### Mean nearest-neighbour distance of HfSeS (P3m1) as a function of shear strain between [11-20] and [1-100]

Sought: the shear strain between [11-20] and [1-100] that gives HfSeS (P3m1) a mean nearest-neighbour distance of 2.5924 Å ± 0.0009 Å. Method: PET-OMat-S+D3(BJ). Program: UPET. Calculations are available only at 0, +1.2, +2.4 and +3.6 %.

The first run, at 0 %, gives 2.5954 Å.

The value from the first run, taken at the outermost setting, was too high. This left one side of the range open, and +1.2 % was tried next, with the result 2.5907 Å.

The search ends without a match. Settings 0 % and +1.2 % are neighbours and their results enclose 2.5924 Å, yet both fall outside the tolerance. Closest: +1.2 %, 2.5907 Å. Interpolated setting for the target: about +0.8 %.